### Finding the strain along [001] under uniaxial stress at which LaMg (CsCl type) has the desired basal-plane phonon-limited resistivity at 300 K

Calculations with PBEsol, run in the unnamed code, are used to find the strain along [001] under uniaxial stress that gives LaMg (CsCl type) a basal-plane phonon-limited resistivity at 300 K of 41.8 μΩ cm within 0.1 μΩ cm. Runs may be made at -2, -1, +1 and +2 %. No other settings are possible.

At -1 %, the first calculation yields 40.9 μΩ cm. Too low. With one run only, the direction is unclear, and a second run at +1 % is made. It yields 41.8 μΩ cm. Since this is within the tolerance, the search is closed, having taken two runs in total.